Adjustment of biaxial strain in the (0001) plane to set the volume per atom of SiC (P6_3mc)

This section finds, by Tersoff calculations in LAMMPS, the biaxial strain in the (0001) plane at which the volume per atom of SiC (P6_3mc) comes within 0.1 Å³ of 9.7 Å³. Calculations are available only at -3.6, -2.4, -1.2 and 0 %.

At 0 %, the calculation yields 10.4 Å³. The result is too high. The next setting, -1.2 %, was taken on the side indicated by the fact that stretching a crystal usually gives it more volume. It gave 10.1 Å³.

By a linear estimate from the two latest runs, the target lies at about -2.8 %. The run is made at -2.4 %, the nearest possible setting, and gives 9.9 Å³. A straight line through the last two runs reaches the target at about -3.6 %. The nearest available setting is -3.6 %, which gives 9.7 Å³. This meets the target within the tolerance. No further runs were made.